# Searching among crystals of the NiAs type that contain tellurium for a wanted density

Here we search 12 crystals of the NiAs type that contain tellurium for one with a density of 8.301 g/cm³, with a tolerance of 0.100 g/cm³. Each step is a PBE calculation in VASP 6.6.1 for a single candidate.

We already have the mean atomic mass for all the candidates, as listed here.

```json
[
  {"candidate": "WTe", "mean atomic mass (u)": 155.7},
  {"candidate": "BTe", "mean atomic mass (u)": 69.2},
  {"candidate": "BeTe", "mean atomic mass (u)": 68.3},
  {"candidate": "HgTe", "mean atomic mass (u)": 164.1},
  {"candidate": "RhTe", "mean atomic mass (u)": 115.3},
  {"candidate": "TiTe", "mean atomic mass (u)": 87.7},
  {"candidate": "PdTe", "mean atomic mass (u)": 117.0},
  {"candidate": "BaTe", "mean atomic mass (u)": 132.5},
  {"candidate": "NiTe", "mean atomic mass (u)": 93.1},
  {"candidate": "CdTe", "mean atomic mass (u)": 120.0},
  {"candidate": "TeO", "mean atomic mass (u)": 71.8},
  {"candidate": "BiTe", "mean atomic mass (u)": 168.3}
]
```

A useful pattern from earlier results: among crystals of the NiAs type that contain tellurium, a higher mean atomic mass mostly comes with a higher density. We will use this as a guide.

Starting with RhTe, we get a density of 9.428 g/cm³.

The result is above the target. Following the rule of thumb, we move to a lower mean atomic mass and choose NiTe (93.1 u), which gives 8.338 g/cm³.

This crystal matches the target closely enough, and the search is complete.